**Finding the pressure at which K4ZnAs2 (R-3m) reaches a target mean nearest-neighbour distance**

At which pressure does the mean nearest-neighbour distance of K4ZnAs2 (R-3m) reach 2.9108 Å, within 0.0030 Å? This question is answered by calculations with r2SCAN in VASP 6.6.1. Calculations can be carried out only at the following settings: 0, 0.5, 1 and 1.5 GPa.

At 1 GPa, the calculation yields 2.8706 Å. It is known that pressure usually brings the atoms closer together. With the present value too low, the search therefore continues with 0.5 GPa, and the result is 2.8890 Å. The last two runs suggest, by a linear estimate, a setting of about -0.09 GPa. The closest one available is 0 GPa, and it yields 2.9098 Å. This result lies within the tolerance of the target, and the search ends here.